### Strain along [0001] under uniaxial stress required for a target transverse strain in Al3Pt2 (P-3m1)

The aim is to find the strain along [0001] under uniaxial stress at which Al3Pt2 (P-3m1) has a transverse strain of −0.487 %, to within 0.060 %. Calculations were performed with rMS-RPBEl using VASP. Calculations are available only at the following settings: -2.4, -1.2, +1.2 and +2.4 %.

A first calculation at −2.4 % gives 0.637 %.

As a crystal that is stretched in one direction usually shrinks across it, and the value obtained so far was too high, the search continued with −1.2 %. The result was 0.316 %.

The last step moved in the right direction but not far enough. The next run, at +1.2 %, gives −0.305 %.

From the last two points, a linear estimate puts the target at roughly +1.9 %. The nearest setting is +2.4 %, where the result is −0.604 %.

For this entry no available setting is accepted. The target, −0.487 %, falls between the results at +1.2 % and +2.4 %, two neighbouring settings, and neither is within the tolerance. The closest value, −0.604 %, comes from +2.4 %. On a straight line between the two results the target corresponds to about +1.9 %.